## The biaxial strain in the (001) plane at which Ga2FeTe4 (P-42m) reaches a target density

We determine the biaxial strain in the (001) plane at which Ga2FeTe4 (P-42m) has a density of 5.696 g/cm³. The tolerance is 0.007 g/cm³. Calculations use PBEsol as implemented in the unnamed plane-wave code. Calculations are available only at 0, +1, +2 and +3 %.

The first run, at +2 %, gives 5.642 g/cm³.

The result to date is too low. The next step follows from the fact that stretching a crystal usually lowers its density. Setting 0 % gives 5.744 g/cm³.

A straight line through the last two runs reaches the target near +0.9 %. The nearest available setting is +1 %. It gives 5.692 g/cm³.

With this result inside the tolerance, the search stops.